Biaxial strain in the (100) plane and the in-plane stress of Cd2SnO4 (Pbam)

The task is to find the biaxial strain in the (100) plane at which Cd2SnO4 (Pbam) has an in-plane stress of -5.660 GPa, to within 0.500 GPa. Calculations with PBEsol, run in the unnamed code, are used for this. Calculations are available only at the following settings: -2.4, -1.2, +1.2 and +2.4 %.

The first run, at +2.4 %, gives 5.001 GPa. So far the value is too high. It is known that more stretching needs more tensile stress. The search therefore moves to -1.2 %, with the result -2.836 GPa. A straight line through the last two runs reaches the target at about -2.5 %. The nearest available setting is -2.4 %, which gives -5.860 GPa. Since this value is within the tolerance, no further run is needed. In total, the search took three runs.